Finding the strain along [110] under uniaxial stress that gives BaSn2PbO6 (P4/mmm) a target minimum direct gap

For BaSn2PbO6 (P4/mmm), the strain along [110] under uniaxial stress is sought at which the minimum direct gap comes to 1.829 eV (within 0.003 eV). Calculations with vdW-DF-cx in VASP were used for this. Geometries were taken from a previous relaxation with r2SCAN. Runs can only be performed at the following settings: -1.6, -0.8, 0, +0.8 and +1.6 %.

The first run, at -1.6 %, gives 1.836 eV. The first run was made at an extreme of the available settings, and its result was too high. Only settings on one side therefore remain, so -0.8 % was tried next. This gave 1.835 eV. The change was in the right direction but too small, so the next run was made further on, at +0.8 %. This gives 1.754 eV. Since the target falls between the values obtained at -0.8 % and +0.8 %, a run at 0 % was made, giving 1.827 eV. The target of 1.829 eV is thus met within tolerance, and the search stops here. If the runs are interpolated, exactly 1.829 eV corresponds to about -0.200 %.